**Tuning the c-axis Drude plasma energy of Lu (hcp) through the biaxial strain in the (0001) plane**

The question was which biaxial strain in the (0001) plane brings the c-axis Drude plasma energy of Lu (hcp) to 5.43 eV, give or take 0.01 eV. I answered it with PBEsol runs in the unnamed code. The calculations can only be done at 0, +1, +2 and +3 %, so those are the values to pick from.

I began with a run at +1 %. It came out at 5.45 eV. The value was too high. With one point I didn't know the direction, so I tried +3 %. That gave 5.37 eV. +1 % and +3 % give results on either side of the target. So I went to +2 % in between, which gave 5.43 eV. This lies within the tolerance of the target. The search took three runs.